The search covers 9 crystals that contain tungsten and stops at one whose density of states near the Fermi level is 0.50 states/eV per atom, within 0.01 states/eV per atom. Calculations use r2SCAN+rVV10 in VASP 6.6.1, one candidate per run. These calculations start from structures relaxed with another method, rev-vdW-DF2. The known mean atomic mass of the candidates is as follows.

| candidate | structure | mean atomic mass (u) |
|---|---|---|
| PtWTe2S2 | P3m1 | 116.4 |
| TaWTe3Se | P3m1 | 137.8 |
| WBiBr | P-6m2 | 157.6 |
| PdWSe4 | P2/m | 101.0 |
| PtWSnS6 | P3m1 | 76.7 |
| HfWSeS3 | P3m1 | 89.6 |
| ZrWSnTe6 | P3m1 | 128.8 |
| WPbTe2S2 | P3m1 | 118.4 |
| HfWTe3S | P3m1 | 129.5 |

Earlier results for crystals that contain tungsten show that those with a higher mean atomic mass mostly have a higher density of states near the Fermi level. The search uses this to choose the next candidate.

The search starts with WBiBr, which gives 0.69 states/eV per atom.

With the value too high, HfWTe3S follows, with a lower mean atomic mass of 129.5 u. It yields 0.26 states/eV per atom.

A straight line through the last two results puts the target at a mean atomic mass of about 145.2 u. Of the remaining candidates, TaWTe3Se comes nearest, at 137.8 u, and gives 0.50 states/eV per atom.

With this value inside the tolerance, the crystal is the one sought, and the workflow finishes after three runs.